Which of 12 crystals that contain hafnium has an effective electron mass of 0.769 mₑ, within 0.020 mₑ? Candidates are calculated one by one with PBE in CP2K. The crystal structures were relaxed beforehand with LDA.

Known from earlier calculations, the minimum direct gap values of the candidates are as follows.

| candidate | structure | minimum direct gap (eV) |
|---|---|---|
| BaSrHf2O6 | P4/mmm | 4.1 |
| Hf2AgIrSn2 | R3m | 1.3 |
| HfSiGeSnO8 | I-4m2 | 2.6 |
| HfWO5 | Pmn2_1 | 0.8 |
| ZrHf2Si2SnO12 | C2 | 4.1 |
| BaHf2PbO6 | P4/mmm | 3.8 |
| Ba3ZrHf2O9 | P4/mmm | 3.7 |
| Sr2HfTiO6 | P4mm | 2.8 |
| Sr2HfPbO6 | I4/m | 2.8 |
| Sr2HfPbO6 | Amm2 | 1.8 |
| CaHfO2F2 | R3m | 5.7 |
| SrHf2PbO6 | Amm2 | 3.9 |

Earlier results for crystals that contain hafnium show that a larger minimum direct gap mostly goes with a larger effective electron mass. This guides the choice.

1. To begin, SrHf2PbO6 was calculated. It gives 0.959 mₑ.
2. Too high. A crystal with a smaller minimum direct gap comes next: Ba3ZrHf2O9, at 3.7 eV. It gives 0.497 mₑ.
3. Below target, so BaHf2PbO6 is chosen for its larger minimum direct gap of 3.8 eV. It yields 0.761 mₑ.

This is the crystal that was looked for.